We now seek, among 8 zinc-doped crystals, a crystal with a maximum gap near the Fermi level of 1.1 eV, allowing 0.1 eV. The maximum gap near the Fermi level is obtained with r2SCAN in the unnamed plane-wave code for one candidate after another. Earlier calculations give the change in volume per atom of every candidate. These values are collected in the following table.

<table>
<tr><th>candidate</th><th>crystal structure</th><th>defect</th><th>change in volume (%)</th></tr>
<tr><td>ScAl2InO6</td><td>R3</td><td>Zn-doped, cell of 40 atoms</td><td>2.0</td></tr>
<tr><td>SiO2</td><td>P4_12_12</td><td>Zn-doped, cell of 24 atoms</td><td>0.3</td></tr>
<tr><td>TlS</td><td>I4/mcm</td><td>Zn-doped, cell of 32 atoms</td><td>-2.3</td></tr>
<tr><td>GaIn3P4</td><td>Cm</td><td>Zn-doped, cell of 32 atoms</td><td>-1.8</td></tr>
<tr><td>AlAgSnTe4</td><td>I-4</td><td>Zn-doped, cell of 35 atoms</td><td>-1.1</td></tr>
<tr><td>Ga3InS6</td><td>R3</td><td>Zn-doped, cell of 40 atoms</td><td>-1.1</td></tr>
<tr><td>Sr2TaAlO6</td><td>Fm-3m</td><td>Zn-doped, cell of 40 atoms</td><td>1.5</td></tr>
<tr><td>InAgSe2</td><td>I-42d</td><td>Zn-doped, cell of 32 atoms</td><td>-0.1</td></tr>
</table>

Earlier results for zinc-doped crystals show that those with a larger change in volume per atom mostly have a larger maximum gap near the Fermi level. This guides the choice of the next candidate. Starting with Zn-doped SiO2, we find a maximum gap near the Fermi level of 4.8 eV. This is too high, so the next candidate should have a smaller change in volume per atom: Zn-doped TlS, with a change in volume per atom of -2.3 %. It gives 0.6 eV. The two latest results, taken on a straight line, point to a change in volume per atom of roughly -2.0 %. We choose Zn-doped GaIn3P4, whose change in volume per atom of -1.8 % is the nearest remaining, and obtain 1.2 eV. The result meets the target of 1.1 eV within the tolerance, and this crystal is the one sought.